The task is to find the biaxial strain in the (001) plane that brings the mean nearest-neighbour distance of BiSb3Te3Se3 (R3m) to 2.9530 Å, within 0.0010 Å, with PBE+D3(BJ) calculations in VASP. Calculations are available only at 0, +0.8, +1.6 and +2.4 %.

The initial run at 0 % yields 2.9505 Å. It is known that stretching a crystal usually moves its atoms apart. As the current value is too low, the next run uses +0.8 % and gives 2.9571 Å. The target of 2.9530 Å lies between the results for the neighbouring settings 0 % and +0.8 %, yet neither comes within the tolerance. The closer is 0 %, with 2.9505 Å, and a straight line between the two results reaches the target at about +0.30 %.